Among 15 crystals of space group I-4m2, one with an elastic constant C11 of 160.2 GPa, within 3.0 GPa, is sought. Candidates are calculated one at a time with PBEsol in VASP 6.6.1.

The table lists the mean nearest-neighbour distance of each candidate, as obtained in earlier calculations.

| candidate | mean nearest-neighbour distance (Å) |
|---|---|
| GaIn2AsP2 | 2.483 |
| Al5As3P2 | 2.412 |
| Al2InSbP2 | 2.472 |
| Al2InAs2P | 2.457 |
| In5As2P3 | 2.571 |
| ZnCd2Te2S | 2.595 |
| Mg3Hg2Se5 | 2.598 |
| Al4GaAs3P2 | 2.415 |
| Zn3Te2Se | 2.548 |
| Zn2CdSe3 | 2.481 |
| In2BAs2P | 2.358 |
| Al2GaP3 | 2.364 |
| Si4SnC5 | 1.924 |
| Zn3Hg2Te5 | 2.690 |
| Al2Ga2InAs5 | 2.478 |

Earlier results for crystals of space group I-4m2 show that a larger mean nearest-neighbour distance mostly goes with a lower elastic constant C11. This guides the choice among the candidates. First candidate: Al4GaAs3P2, giving 143.1 GPa. This is too low, so a crystal with a smaller mean nearest-neighbour distance comes next: Al2GaP3, with 2.364 Å. It gives 159.9 GPa. With the result inside the tolerance of the target, this crystal is the one sought. The search took two runs.